Screening crystals of two elements by Young's modulus

Problem: which of 13 crystals of two elements has a Young's modulus of 40.7 GPa, within 6.0 GPa? The Young's modulus is calculated with CHGNet 0.3.0 in the chgnet package, one candidate at a time.

The following table lists the mean nearest-neighbour distance of each candidate, known from earlier calculations.

```
candidate,structure,mean nearest-neighbour distance (Å)
ScAg,CsCl type,2.982
InN,wurtzite,2.187
VFe,CsCl type,2.500
HgS,rock salt,2.791
HgSe,zinc blende,2.717
Si5Ge3,Amm2,2.391
AuPt,P4/mmm,2.797
LaAl2,cubic Laves,3.044
HfC,rock salt,2.325
SiSn,zinc blende,2.623
Pt3Sn,Cu3Au type,2.872
ZnAg,CsCl type,2.758
Ga2O3,R-3,1.940
```

Among crystals of two elements, a larger mean nearest-neighbour distance has mostly gone with a lower Young's modulus in earlier results. The search uses this as a guide.

1. For HfC, the first candidate, the calculated Young's modulus is 238.6 GPa.
2. To lower the result, ScAg is taken next, with a larger mean nearest-neighbour distance of 2.982 Å. It gives 16.1 GPa.
3. A line through the last two points meets the target at a mean nearest-neighbour distance of about 2.909 Å. Pt3Sn, with 2.872 Å, lies closest and yields 39.4 GPa.

The result is within the tolerance, so this is the crystal that was looked for.